The biaxial strain in its plane at which Bi2BrClO2 (single layer) reaches a target mean nearest-neighbour distance

We look for the biaxial strain in its plane that brings the mean nearest-neighbour distance of Bi2BrClO2 (single layer) to 2.6015 Å within 0.0020 Å, calculating with PBEsol in Quantum ESPRESSO 7.5. Within this protocol, a run can be made at each of -2, -1, 0, +1 and +2 %, and at no setting outside this list.

Run 1 is made at 0 %. It gives 2.5792 Å. The value so far is too low. Since stretching a crystal usually moves its atoms apart, the next run moves to +1 %, which gives 2.5896 Å. A straight line through the last two runs reaches the target at about +2.1 %. The nearest available setting is +2 %, which gives 2.6002 Å. The deviation from the target is now within the tolerance. The search therefore ends after three runs.

To close the protocol, the runs are listed below in the same order in which they were made.

| strain (%) | mean nearest-neighbour distance (Å) |
|---|---|
| 0 | 2.5792 |
| 1 | 2.5896 |
| 2 | 2.6002 |